## The isotropic strain at which TiAl3 (I4/mmm) reaches a given shortest interatomic distance

At what isotropic strain does the shortest interatomic distance of TiAl3 (I4/mmm) come to 2.698 Å, within 0.004 Å? This is answered by calculations with PBE, carried out in the unnamed code. The settings covered by the runs are -1.2, -0.52, 0, +0.59 and +5 %. No other settings can be checked with this data.

At 0 %, the first calculation gives 2.721 Å. Because stretching the lattice lengthens the bonds, a value that is too high tells us which side to search next. The next setting is -1.2 %, with a result of 2.687 Å. Following a straight line through the two most recent runs, the target would be met at roughly -0.81 %. At -0.52 %, the nearest setting, the result is 2.705 Å. The search ends without a match. Of the available settings, -1.2 % and -0.52 % are neighbours, and their results fall on either side of 2.698 Å. Neither lies within the tolerance. The nearer one is -0.52 %, at 2.705 Å. Interpolating linearly between them gives about -0.78 % for the target.

Below, the runs described in this section are gathered in one table, kept in the order in which they were made.

```
strain (%),shortest distance (Å)
0,2.721
-1.2,2.687
-0.52,2.705
```